To determine at which biaxial strain in the (100) plane the volume per atom of W5Mo (C2/m) comes to 16.358 Å³ (within 0.040 Å³), we performed a series of PET-OMat-S calculations with UPET. Runs can be carried out only at 0, +1.2, +2.4 and +3.6 %, with no intermediate settings.

A first calculation at 0 % gives a value of 16.107 Å³. It is known that stretching a crystal usually gives it more volume. As the value reached so far is too low, the search moves to the side this points to, where +2.4 % gives 16.592 Å³. According to a linear estimate from the last two runs, the target is reached at about +1.2 %. At +1.2 %, the closest available setting, we find 16.348 Å³. With this result inside the tolerance, the search stops, having taken three runs in total.